We want to find the pressure at which the density of states near the Fermi level of AlCo (CsCl type) reaches 0.399 states/eV per atom, within 0.004 states/eV per atom. We answer this with calculations using PBE in GPAW. Only the following settings are possible for the runs: 0, 5, 10, 15 and 20 GPa.

We begin with a run at 0 GPa. It gives 0.447 states/eV per atom. The search started at one end of the range, and the result was too high. That leaves only the settings on one side. I chose 5 GPa for the next run. The result was 0.422 states/eV per atom. A linear estimate from the last two runs gives about 9.6 GPa. The closest setting we have is 10 GPa. The run there gives 0.401 states/eV per atom. So the target of 0.399 states/eV per atom is met within the tolerance. It took three runs.